The question here is at which share of Lu replaced by Sc the mean nearest-neighbour distance of Lu2AlGaO6 (R3) reaches 1.9782 Å, within 0.0010 Å. We answer it with PBE calculations in VASP. Calculations are possible at 0, 25, 50, 75 and 100 %, and at no other settings.

The first run, at 50 %, gives 1.9655 Å. We are below the target, but one run does not give us a slope. At 100 %, the next run gives 1.9545 Å. That moved away from the target. We go the other way, to 25 %, and get 1.9721 Å. The last step went the right way but not far enough, so we go further, to 0 %. It gives 1.9780 Å. The result falls within the tolerance, which completes the search.

Here is the full list of runs described above, from first to last.

```
share replaced (%)  mean nearest-neighbour distance (Å)
50                                               1.9655
100                                              1.9545
25                                               1.9721
0                                                1.9780
```